The goal is a maximum zone-centre phonon frequency without LO shift of 177.0 cm⁻¹ for SnP (rock salt), within 6.0 cm⁻¹. We vary the strain along [001] under uniaxial stress and calculate with PBEsol in VASP 6.6.1. Calculations are available only at -4.5, -3, -1.5 and 0 %.

Run one uses 0 % and gives 135.7 cm⁻¹. The search began at an end of the available settings. That result falls short of the target. The next candidate is -3 %, on the only side left. It yields 218.4 cm⁻¹. A straight line through the last two runs reaches the target at about -1.5 %. The nearest available setting is -1.5 %. It gives 178.9 cm⁻¹. It matches the target of 177.0 cm⁻¹ within the tolerance. No further runs are needed.